In this part I wanted to find out which of 14 crystals of two elements has an effective electron mass of 0.10 mₑ, within 0.02 mₑ. I calculated the effective electron mass for one candidate at a time with rSCAN in GPAW 26.7.0. The following table shows the minimum direct gap of the candidates, as known from earlier calculations.

| candidate | minimum direct gap (eV) |
|---|---|
| CsF (rock salt) | 6.188 |
| RbH (rock salt) | 3.245 |
| GaAs (zinc blende) | 0.917 |
| ZnTe (zinc blende) | 1.804 |
| GaP (zinc blende) | 2.255 |
| CdSe (zinc blende) | 0.991 |
| MgS2 (Pa-3) | 2.884 |
| Si2Ge (P-3m1) | 1.502 |
| MgTe2 (Pa-3) | 1.408 |
| ZnS (zinc blende) | 2.718 |
| GaN (wurtzite) | 2.321 |
| CdS (wurtzite) | 1.588 |
| InP (zinc blende) | 1.023 |
| ZnSe (zinc blende) | 1.883 |

Earlier results for crystals of two elements show that those with a larger minimum direct gap mostly have a larger effective electron mass. I used this to guide my choice.

I began the search with MgTe2 and obtained 0.52 mₑ. To bring the result down, I went to GaAs, which has a smaller minimum direct gap (0.917 eV). Its result was 0.05 mₑ. Using the last two results for a linear estimate, I expected the target at a minimum direct gap of about 0.969 eV. Among the remaining crystals, CdSe with 0.991 eV was the nearest, and its result was 0.09 mₑ. So this is the crystal I was searching for, and I stopped at this point.